The aim here is to find the biaxial strain in the (001) plane at which GeSnPb6 (P-42m) has a mean nearest-neighbour distance of 2.855 Å to within 0.001 Å. We address this with PET-MAD-S 1.6 in UPET. Runs are available at -0.75, 0, +0.75 and +1.5 % and at no other settings.

At 0 %, the starting point, the result is 2.849 Å. The value so far is too low. Since stretching a crystal usually moves its atoms apart, the next run moved to +1.5 %, which gave 2.861 Å. Following a straight line through the two most recent runs, we expect the target around +0.75 %. At +0.75 %, the nearest available setting, we obtain 2.855 Å. This meets the target of 2.855 Å within the tolerance, which concludes the search.